The target is a lattice parameter c of 8.453 Å for HgH3CSO3 (C2/c), within 0.020 Å, and the setting to find is the pressure. The runs used r2SCAN+D3(BJ) in the unnamed code. Runs are possible only at 0, 1.5, 3, 4.5 and 6 GPa.

The first setting is 0 GPa. The result is 8.827 Å. The value so far is too high. Since pressure usually shortens the lattice parameters, the next run was 1.5 GPa, which gave 8.712 Å. A linear estimate through the last two runs gives about 4.9 GPa. 4.5 GPa is the nearest setting there, with 8.536 Å. The last two runs give a linear estimate of about 5.9 GPa. The next run is at 6 GPa, the nearest setting, and gives 8.449 Å. That is close enough to 8.453 Å, so no further runs are needed.